In this example we have 11 crystals of space group P4/mmm and want to find one whose mean nearest-neighbour distance is 2.0088 Å, within 0.0500 Å. The mean nearest-neighbour distance is calculated for one candidate at a time, using MACE-MPA-0 in MACE 0.3.16.

We already know the mean atomic mass for all candidates, and it is listed below.

\begin{tabular}{lr}
\hline
candidate & mean atomic mass (u) \\
\hline
LaYAl2O6 & 37.78 \\
SrLi4Se2I2 & 58.57 \\
CaZr2PbO6 & 52.57 \\
Li2MgHg & 59.69 \\
NaCa2V3O10 & 26.00 \\
CsCdI2Br & 115.80 \\
NiSiGe & 53.14 \\
Sr3HfTi2O9 & 45.41 \\
ZrVC2 & 41.55 \\
Ba2SrBiP & 120.45 \\
V5Mo3 & 67.82 \\
\hline
\end{tabular}

We can let earlier results guide the search. Among crystals of space group P4/mmm, those with a higher mean atomic mass have mostly also shown a larger mean nearest-neighbour distance.

A first calculation for NiSiGe gives 2.4055 Å.

Since the result is too high, the next candidate should have a lower mean atomic mass. NaCa2V3O10, at 26.00 u, gives 1.9734 Å.

This crystal therefore meets the target of 2.0088 Å within the tolerance, and the search stops after two runs.